At which pressure does the change in volume per atom of BaO (NiAs type) reach −8.272 %, within 0.500 %? HSE06 calculations in VASP answer this. No setting other than 4, 8, 12 and 16 GPa can be run.

Starting at 12 GPa, the value is −11.681 %.

Below the target, and with one run the way to go is unclear. The run at 4 GPa gives −4.766 %.

A straight line through the last two runs reaches the target at about 8.1 GPa. The nearest available setting, 8 GPa, gives −8.542 %.

This matches the target within the tolerance. The search ends here, after three runs.